Calculations with PBEsol in VASP are used to find out at which biaxial strain in the (0001) plane the density of AlGa5N6 (R3) equals 5.74 g/cm³, to within 0.01 g/cm³. The set of settings for which runs can be carried out is fixed to -2.4, -1.6, -0.8 and 0 %.

At 0 %, the first calculation gives 5.67 g/cm³. The current result is too low. Since stretching a crystal usually lowers its density, the next setting is chosen on the side that corrects this, which is −0.8 %. It gives 5.74 g/cm³. With this result inside the tolerance, the workflow stops, having used two runs in total.